**Finding the biaxial strain in the (0001) plane at which FeCo (WC type) reaches a wanted volume per atom**

This search targets a volume per atom of 11.29 Å³ (within 0.01 Å³) for FeCo (WC type), varying the biaxial strain in the (0001) plane. All runs use PBE in VASP. Runs can be performed at -1.5, -1, -0.5 and 0 %, but not at any intermediate setting.

At 0 %, the first result is 11.36 Å³.

The result so far is too high. Since stretching a crystal usually gives it more volume, we move to −1 %, which gives 11.22 Å³.

A straight line through the last two runs reaches the target at about −0.50 %. The nearest available setting, −0.5 %, gives 11.29 Å³.

That result meets the target of 11.29 Å³ within the tolerance, and we stop after three runs.